Question: at which number of layers does the band gap of MoTe2 (P6_3/mmc) reach 1.025 eV, within 0.010 eV? Calculations with rVV10 in the unnamed plane-wave code are used to find out. We can set up runs at 1, 2, 3 and 4 layers and at no other setting.

Beginning with 4 layers, the value comes out at 0.763 eV.

First run used the outermost setting, and the value was too low. That leaves settings on one side only. Next: 3 layers, which gives 0.809 eV.

The last step went the right way but not far enough. Further on, at 2 layers, the value is 0.921 eV.

Moving further in the same direction, to 1 layer, gives 1.032 eV.

This meets the target of 1.025 eV. Search ends.